Sought among 10 crystals of space group F-43m: a minimum direct gap of 3.5 eV, within 0.2 eV. Candidates are calculated one at a time with GLLB-SC in GPAW. Crystal structures relaxed with PBE before these calculations.

The candidates with their known mean atomic mass:

```
candidate   mean atomic mass (u)
ZnSO4                       26.9
AlCo4CuSe8                  68.4
Ge5SnN8                     42.4
SiGe5N8                     35.9
HfSiO4                      45.1
Y4MgZnSe8                   76.9
MoSBr                       69.3
KSrHfBiO6                   61.0
CsRbPtCl6                   69.6
KSrTiBiO6                   48.0
```

For crystals of space group F-43m, earlier results link a higher mean atomic mass mostly to a smaller minimum direct gap. The choice of candidates follows this.

Ge5SnN8 first. Its minimum direct gap comes out as 2.4 eV. Since the result falls short, the next pick has a lower mean atomic mass: SiGe5N8 at 35.9 u, yielding 3.6 eV. Match found after two runs: this crystal meets 3.5 eV within tolerance.